This section describes a search for the biaxial strain in the (0001) plane that brings the density of Ba3Nb2PbO9 (P6_3/mmc) to 6.373 g/cm³, within a tolerance of 0.007 g/cm³. All runs used PBEsol in Quantum ESPRESSO. The setting can take only the values -1, -0.5, 0, +0.5 and +1 %, and no other values were available for the calculations.

The first run, at 0 %, gives 6.352 g/cm³. At this point the value is too low. It is known that stretching a crystal usually lowers its density. Following this, we chose -1 %, which gives 6.425 g/cm³. The linear estimate based on the last two runs is about -0.29 %. At -0.5 %, the nearest setting available, the result is 6.387 g/cm³. Settings -0.5 % and 0 % are adjacent, and their results enclose the target of 6.373 g/cm³. Neither is close enough, however. The best available choice is -0.5 %, which gives 6.387 g/cm³. Drawing a straight line between the two results, one would expect the target near -0.30 %.